**Cu2AgSb (F-43m): finding the pressure that gives the wanted mean nearest-neighbour distance**

At which pressure does the mean nearest-neighbour distance of Cu2AgSb (F-43m) reach 2.7301 Å, within 0.0030 Å? I answered this with PET-MAD-S 1.6 calculations in UPET. I have 0, 2, 4 and 6 GPa to choose from when setting up runs, and nothing in between.

At 0 GPa the result is 2.7856 Å. The result so far is too high. Since pressure usually brings the atoms closer together, I moved to 2 GPa, which gives 2.7658 Å.

A straight line through the last two runs reaches the target at about 5.6 GPa. The nearest setting available is 6 GPa, which gives 2.7321 Å. This lies within the tolerance, which ends the search after three runs.